Using r2SCAN in the unnamed plane-wave code, we searched for the pressure at which Ag (fcc) has a Drude plasma energy of 9.51 eV, within 0.01 eV. Only 0, 1.5, 3 and 4.5 GPa are available as settings for the runs.

At 0 GPa, the result is 9.34 eV.

Since the first run used an extreme setting and came out too low, the search could only continue in one direction. 3 GPa was next and gave 9.46 eV.

A straight line through the last two runs points to about 4.2 GPa. The run at 4.5 GPa, the nearest setting, gives 9.51 eV.

The search ends at 4.5 GPa, which gives 9.51 eV. This took three runs.